## Finding the strain along [110] under uniaxial stress that gives ZnGa2O4 (spinel) a target density

The goal is the strain along [110] under uniaxial stress that brings the density of ZnGa2O4 (spinel) to 5.96 g/cm³, within 0.01 g/cm³. We calculate with SevenNet-0+D3(BJ) in SevenNet 0.13.0. For this question, the data set offers runs at -1.5, 0, +1.5 and +3 % and nowhere else.

The first run, at 0 %, gives 6.01 g/cm³. The current value is too high, and stretching a crystal usually lowers its density. The search therefore continues with +3 %, where it finds 5.95 g/cm³. This lies within the tolerance, so the search stops.